## Finding a target maximum zone-centre phonon frequency without LO shift among crystals of four elements

Goal: which of 11 crystals of four elements has a maximum zone-centre phonon frequency without LO shift of 527.90 cm⁻¹, within 20.00 cm⁻¹? Maximum zone-centre phonon frequency without LO shift calculated one candidate at a time, with SevenNet-l3i5 in SevenNet 0.13.0. Mean atomic mass is already known for every candidate. Listed below.

| candidate | mean atomic mass (u) |
|---|---|
| KLaZr2O6 (I-42m) | 45.64 |
| GeSnTeSe (R3m) | 99.48 |
| ScAlIn2N4 (Cm) | 44.70 |
| SrTi2PbO6 (Amm2) | 48.65 |
| AlGa3In2Sb6 (P3m1) | 99.70 |
| FeRuBi2O6 (R3) | 67.09 |
| ScZnInO4 (R3m) | 41.31 |
| Mn3Ni3AsP2 (P-6) | 53.08 |
| Ta3Nb3AlPt (R3) | 130.45 |
| CoNiPt2Ge4 (Pm) | 99.79 |
| Zr6HfTiN8 (P2/m) | 55.36 |

Earlier results on crystals of four elements: as the mean atomic mass rises, the maximum zone-centre phonon frequency without LO shift mostly falls. A higher mean atomic mass usually means a lower maximum zone-centre phonon frequency without LO shift. This guides which candidate to try.

First candidate: CoNiPt2Ge4. Maximum zone-centre phonon frequency without LO shift: 249.99 cm⁻¹.

This is below the target, so a crystal with a lower mean atomic mass is next: Zr6HfTiN8, with 55.36 u. It gives 528.03 cm⁻¹.

This is the one. We stop here.